We look for the pressure that brings the volume per atom of ZrTiSe4 (P-4m2) to 22.39 Å³ (tolerance 0.06 Å³), calculating with PET-MAD-S 1.6 in UPET. The choice is limited to 0, 1.5, 3 and 4.5 GPa. Settings in between can't be run.

We start at 1.5 GPa and get 22.79 Å³. So far the result is too high. We know that pressure lowers the volume per atom. That points to 3 GPa, which gives 22.40 Å³. That matches 22.39 Å³ within the tolerance, so no more runs are needed.